# Finding the strain along [001] under uniaxial stress that gives GeO2 (rutile) a chosen minimum direct gap

Which strain along [001] under uniaxial stress gives GeO2 (rutile) a minimum direct gap of 1.812 eV, within 0.020 eV? Runs with LDA in CP2K settle it. The search is limited to -1.5, -0.75, 0, +0.75 and +1.5 %, as runs at other settings are not possible.

A run at 0 % yields 1.980 eV. Too high. One point gives no direction, so the next run is at +1.5 %, with 1.818 eV. Close enough to the target. Search finished after two runs.